### Determination of the pressure at which Ga2SbCl (P-6m2) attains a specified density

Calculations with rev-vdW-DF2 in VASP are used to establish the pressure that gives Ga2SbCl (P-6m2) a density of 4.849 g/cm³, to within 0.030 g/cm³. The available settings are restricted to 0, 0.5, 1 and 2 GPa.

The initial run is carried out at 0 GPa and gives 4.332 g/cm³. So far the value is too low. It is known that pressure raises the density, and the search is therefore moved to 1 GPa, where 4.621 g/cm³ results. On a straight line through the last two results the target lies near 1.79 GPa. This is approximated by 2 GPa, which gives 4.867 g/cm³. The result agrees with the target, 4.849 g/cm³, to within the tolerance. The search is therefore stopped.

The following table lists every run mentioned in the preceding text, in the sequence in which the runs were made.

| pressure (GPa) | density (g/cm³) |
|---|---|
| 0 | 4.332 |
| 1 | 4.621 |
| 2 | 4.867 |